Which of 8 crystals of space group Pm-3n has a bulk modulus of 181 GPa, within 3 GPa? Calculations in the unnamed code with PBE answer this, one candidate after another. The following table lists the mean nearest-neighbour distance of the candidates. Each value is taken from earlier calculations.

| candidate | mean nearest-neighbour distance (Å) |
|---|---|
| Hf3Ge | 2.80 |
| Cr3Si | 2.32 |
| MgNi3O4 | 1.94 |
| Mo3Ge | 2.55 |
| Nb3Bi | 2.77 |
| Nb3Sb | 2.73 |
| Nb3Si | 2.63 |
| ZnNi3O4 | 1.95 |

For crystals of space group Pm-3n, earlier results link mean nearest-neighbour distance and bulk modulus. When the mean nearest-neighbour distance is larger, the bulk modulus is mostly lower. This guides the search. First, Mo3Ge is calculated. Its bulk modulus is 237 GPa. The value is too high. We therefore choose a crystal with a larger mean nearest-neighbour distance. That crystal is Nb3Bi, with 2.77 Å. It gives 158 GPa. A linear estimate from the last two results points to a mean nearest-neighbour distance of about 2.71 Å. The closest remaining candidate is Nb3Sb, with 2.73 Å. Its result is 172 GPa. The result is too low. The search moves to a smaller mean nearest-neighbour distance. The next candidate is Nb3Si, at 2.63 Å. It yields 182 GPa. This value is close enough to 181 GPa. The search is complete after four runs.